**The biaxial strain in the (001) plane at which Si3Sn (P-4m2) reaches a target density**

The aim is to find the biaxial strain in the (001) plane that brings the density of Si3Sn (P-4m2) to 3.586 g/cm³ within 0.006 g/cm³. We calculate this with PBEsol in Quantum ESPRESSO. We compute this quantity only at -0.75, 0, +0.75 and +1.5 %.

Starting at 0 %, we obtain a value of 3.632 g/cm³. The value so far is too high. Since stretching a crystal usually lowers its density, the next run uses +1.5 %, which gives 3.572 g/cm³. The target lies between the results at 0 % and +1.5 %, so we run at +0.75 % next, which gives 3.602 g/cm³. The neighbouring settings +0.75 % and +1.5 % bracket the target of 3.586 g/cm³, yet both results lie outside the tolerance. Setting +1.5 % comes closest at 3.572 g/cm³. Linear interpolation between the two places the target near +1.15 %.

The following table collects every run in the order we carried it out.

```
strain (%)  density (g/cm³)
0                     3.632
1.5                   3.572
0.75                  3.602
```